Sought: the biaxial strain in the (001) plane that gives CoSi (P2_13) a density of 6.531 g/cm³ ± 0.020 g/cm³. Method: PBE. Program: VASP. Calculations are available only at -1.5, 0, +1.5 and +3 %.

The search begins at 0 % with a result of 6.652 g/cm³.

It is known that stretching a crystal usually lowers its density. As the value so far is too high, the search continued with +3 %. The result was 6.405 g/cm³.

A straight line through the last two runs reaches the target at about +1.5 %. The nearest available setting is +1.5 %, which gives 6.529 g/cm³.

This meets the target within the tolerance. No further runs were made.

The table below gives every run in chronological order.

| strain (%) | density (g/cm³) |
|---|---|
| 0 | 6.652 |
| 3 | 6.405 |
| 1.5 | 6.529 |